Search among crystals that contain aluminium for a target phonon-limited resistivity at 300 K

The question is which of 16 crystals that contain aluminium has a phonon-limited resistivity at 300 K equal to 16.3 μΩ cm to within 1.0 μΩ cm. Candidates are calculated one after another with r2SCAN, using the unnamed plane-wave code.

The candidates and their Drude plasma energy, as obtained in earlier calculations:

| candidate | Drude plasma energy (eV) |
|---|---|
| Al3CuRu2 (Cmmm) | 4.5 |
| Al3PtRu2 (Cmmm) | 5.2 |
| AlCo2Si2 (P-3m1) | 4.5 |
| TiAl2Cu (P4/mmm) | 4.7 |
| AlCu (WC type) | 6.1 |
| Al2Ni (P2_1/m) | 4.6 |
| Y3AlO (Pm-3m) | 4.0 |
| Al2CuRu (P4/mmm) | 5.8 |
| Al3Rh2Ru (P4/mmm) | 5.0 |
| TiAlW2 (P4/mmm) | 4.9 |
| AlAg2 (Cmcm) | 7.5 |
| AlGaNi2 (P4/mmm) | 7.3 |
| Ti3AlCu2 (P4/mmm) | 4.3 |
| LuAl3 (Cu3Au type) | 6.2 |
| LaAlGa (P-6m2) | 3.8 |
| Al3NiRhRu (P4mm) | 4.4 |

For crystals that contain aluminium, earlier results indicate that Drude plasma energy and phonon-limited resistivity at 300 K mostly move in opposite directions: a higher Drude plasma energy goes with a lower phonon-limited resistivity at 300 K. This relation is used to select candidates. For Y3AlO, the first crystal calculated, the phonon-limited resistivity at 300 K comes out as 31.1 μΩ cm. To lower the result, Al3PtRu2 is chosen, whose Drude plasma energy is higher (5.2 eV). Its value is 4.0 μΩ cm. Joining the last two results by a straight line gives a Drude plasma energy of about 4.7 eV for the target. The closest candidate left is TiAl2Cu, at 4.7 eV, which yields 16.5 μΩ cm. TiAl2Cu meets the target with 16.5 μΩ cm. The search required three runs.